### Finding the pressure that gives Ga (Cmce) a desired lattice parameter a

At which pressure does the lattice parameter a of Ga (Cmce) come to 4.36 Å, within a tolerance of 0.02 Å? To answer this, a series of PBEsol calculations was run in the unnamed plane-wave code. Calculations are available only at 0, 5, 10 and 20 GPa, so the answer can be given only in terms of these settings.

The first run, at 0 GPa, gives 4.48 Å.

The value obtained so far is too high, and since pressure usually shortens the lattice parameters, the next run was placed at 5 GPa, which gave 4.35 Å.

The result is thus within the tolerance, which concludes the search after two runs.

By interpolation between the runs, a value of exactly 4.36 Å corresponds to a setting of about 4.62 GPa.